For VPt (Pmma), we need the strain along [001] under uniaxial stress at which its mean nearest-neighbour distance comes to 2.674 Å within 0.001 Å. We find it with LAK runs in VASP 6.6.1. Only the settings 0, +1.5, +3 and +4.5 % are available for runs.

We start at 0 % and obtain 2.686 Å. Since the opening run used a limiting setting and its value was too high, only one side is left to try. Running +1.5 % next gives 2.679 Å. The linear estimate from the last two runs is about +2.6 %. At +3 %, the nearest setting available, the result is 2.674 Å. The target of 2.674 Å is thus met within the tolerance after three runs.

Each of the runs just described is listed below, in the order in which it was made.

| strain (%) | mean nearest-neighbour distance (Å) |
|---|---|
| 0 | 2.686 |
| 1.5 | 2.679 |
| 3 | 2.674 |